**A crystal with a given Young's modulus among crystals of space group Cm that contain lead**

Task: find which of 12 crystals of space group Cm that contain lead has a Young's modulus of 34.52 GPa within 4.00 GPa, calculating the Young's modulus with MACE-MPA-0 in MACE for one candidate at a time. From earlier calculations, the candidates have the following mean nearest-neighbour distances.

| candidate | mean nearest-neighbour distance (Å) |
|---|---|
| Ge3Pb | 2.557 |
| Zr2SnPb3O9 | 2.137 |
| Si4GeSn2PbO16 | 1.855 |
| Ge7SnPb4 | 2.604 |
| GeSnPb5C5 | 2.302 |
| Si10GePb | 2.386 |
| SiGePb | 2.510 |
| Sn4Pb2Se5S | 2.998 |
| ZnPb2Se2S | 2.570 |
| GeSnPb3 | 2.832 |
| Ce2CdPt2Pb | 2.852 |
| Si5SnPbC5 | 1.979 |

Among crystals of space group Cm that contain lead, a larger mean nearest-neighbour distance has mostly gone with a lower Young's modulus in earlier results, and the choice follows this.

The first candidate is GeSnPb3, with a Young's modulus of 21.10 GPa.

The result is too low. Ge7SnPb4, with the smaller mean nearest-neighbour distance of 2.604 Å, follows and gives 35.57 GPa.

This crystal is therefore the answer, found after two runs.